Setting the phonon-limited electron mobility at 300 K along the stress of BeO (wurtzite) through the choice of strain along [0001] under uniaxial stress

For BeO (wurtzite), the strain along [0001] under uniaxial stress giving a phonon-limited electron mobility at 300 K along the stress of 244.74 cm²/(V s) within 10.00 cm²/(V s) is located with PBEsol calculations in Quantum ESPRESSO. The mobility also draws on other calculations: HSE06 bands from VASP, and GGA electron–phonon couplings from Quantum ESPRESSO. Runs exist for -3.6, -2.4, -1.2 and 0 % and for no other setting.

Starting at 0 %, the result is 439.74 cm²/(V s).

The first run used an extreme setting and gave a value above the target, so only settings on one side remain. The next is -1.2 %, which gives 374.98 cm²/(V s).

From a straight line through the last two results, the target lies at about -3.6 %. We run at -3.6 %, the nearest setting available, and obtain 245.07 cm²/(V s).

This meets the target within tolerance, which ends the search.